## Finding a target minimum direct gap among crystals of three elements

Question: which of these 9 crystals of three elements reaches a minimum direct gap of 1.06 eV, within 0.08 eV? We answer it with revTPSS in VASP 6.6.1, one candidate per run. We did not relax the structures with the same method. The relaxation was done before, with PBEsol. Below is the mean atomic mass of each candidate. These values are already known.

```
candidate	mean atomic mass (u)
CaTiO3 (I4/mcm)	27.2
KMgAs (P6_3mc)	46.1
Al3SbAs2 (Imm2)	58.8
Na2TeO4 (Cmcm)	33.9
Al3GaO6 (R3)	24.7
MgSiP2 (I-42d)	28.6
Ba2PCl (R-3m)	85.3
AlIn2N3 (Imm2)	49.8
FeSbS (P2_1/c)	69.9
```

Which candidate comes next? For crystals of three elements, earlier results help. A higher mean atomic mass there mostly means a smaller minimum direct gap. The first candidate is Na2TeO4. The calculation gives 2.54 eV. Too high. We move to a higher mean atomic mass and choose Al3SbAs2, whose mean atomic mass is 58.8 u. The result is 1.07 eV. So this crystal is the one we wanted. We stop.